The shear strain between [11-20] and [1-100] at which the band gap of AlGa2P3 (P3m1) reaches 1.535 eV, within 0.010 eV, was determined by calculations with PBE in CP2K 2026.2. Calculations are restricted to the settings 0, +1.2, +2.4 and +3.6 %, and no others can be run.

First, a run at +1.2 % was made, giving 1.613 eV.
Too high a value was obtained, and one run does not show which way to go. A second run at 0 % gave 1.679 eV.
From a straight line through the last two runs, the target is expected at about +2.6 %. The closest available setting is +2.4 %, and it gave 1.531 eV.
That meets the target: at +2.4 %, a value of 1.531 eV was obtained, after three runs in total.